In this exercise we ask at which biaxial strain in the (100) plane the band gap of TaAlO4 (Cmmm) reaches 1.97 eV, within 0.01 eV. We answer the question with PBE calculations in VASP. Keep in mind that runs are available only at -1, 0, +1 and +2 %, so the answer has to be one of these values.

As a starting point we take -1 %, and the result is 1.80 eV. Run one took an extreme setting and fell short. Settings on one side are all that is left. Trying +1 % gives 1.92 eV.

A straight line through the last two runs reaches the target at about +1.8 %. The nearest available setting is +2 %, and it gives 1.98 eV. Since the value now falls within the tolerance, no further runs are needed, and the search finishes after three runs.